## Finding the thickness of a film with (11-20) faces at which MgCdTe2 (P3m1) reaches a target electron affinity

At which thickness of a film with (11-20) faces the electron affinity of MgCdTe2 (P3m1) comes to 3.211 eV, within 0.020 eV, is settled here by calculations with PBEsol in the unnamed code. Within this work, runs are possible at 4.6, 6.9, 9.1 and 11.4 Å and at no other settings.

The first run, at 11.4 Å, gives 3.674 eV. A value that is too high at an end of the range leaves just one direction to go. So the search moves to 9.1 Å. This run gives 3.605 eV. Still short of the target after a step in the right direction, the search goes on to 6.9 Å. The result is 3.446 eV. The last step went the right way but not far enough, so the next run is at 4.6 Å, further on. It gives 3.203 eV. Since this result is close enough to the target of 3.211 eV, the search ends.